# Finding the pressure that sets the band gap of GeSnO2 (Cmc2_1)

Which pressure brings the band gap of GeSnO2 (Cmc2_1) to 1.190 eV within 0.010 eV? Runs with LDA in Quantum ESPRESSO 7.5 answer this. Geometries were taken from an earlier relaxation with rev-vdW-DF2. We can only run the calculations at 0, 1, 2 and 4 GPa.

The first run, at 0 GPa, gives 1.438 eV. The first run used an end setting and gave a value that was too high. Only settings on one side remain. The next is 1 GPa, which gives 1.356 eV. That is closer, but not there yet. Going further, to 2 GPa, gives 1.281 eV. A linear estimate from the last two runs points to about 3.2 GPa. We run the nearest setting, 4 GPa, and get 1.190 eV. The result meets the tolerance. We stop here.